Let us find, among 11 point defects in crystals that contain gallium, one whose maximum gap near the Fermi level is 2.5 eV within 0.1 eV. We calculate the candidates one by one with PBEsol in VASP 6.6.1.

For each candidate, the distance to the site's neighbours is known from earlier calculations and is shown in the table.

| candidate | crystal structure | defect | mean distance to neighbours (Å) |
|---|---|---|---|
| Li5GaTeN2 | P4/mmm | As-doped, cell of 36 atoms | 2.7771 |
| AlGa2N3 | Cm | 16.7% Mg | 2.0440 |
| AlGa2As3 | P3m1 | Te-doped, cell of 24 atoms | 2.7031 |
| AlGaAg2S4 | I-4 | Cd-doped, cell of 40 atoms | 2.4929 |
| Al5GaN6 | P31m | 6.67% Cd | 2.1617 |
| Ga2O3 | C2/m | 25% Hg | 2.1607 |
| Al5GaSb6 | Cm | 5.56% Te | 2.7592 |
| GaIn3P4 | P-43m | S-doped, cell of 32 atoms | 2.5842 |
| AlGaS3 | R-3 | 25% Si | 2.4085 |
| GaIn4P5 | Imm2 | 20% Se | 2.7229 |
| GaInP2 | Pm | C-doped, cell of 24 atoms | 2.1094 |

For point defects in crystals that contain gallium, earlier results show the distance to the site's neighbours and the maximum gap near the Fermi level mostly moving in opposite directions, so a larger distance to the site's neighbours suggests a smaller maximum gap near the Fermi level. That guides our choice.

As a first try we take S-doped GaIn3P4. The calculated maximum gap near the Fermi level is 0.6 eV. Being below the target, the result points to a smaller distance to the site's neighbours. For AlGa2N3 with 16.7% Mg (distance to the site's neighbours 2.0440 Å), the calculation gave 2.5 eV. This crystal meets the target, and we have found it after two runs.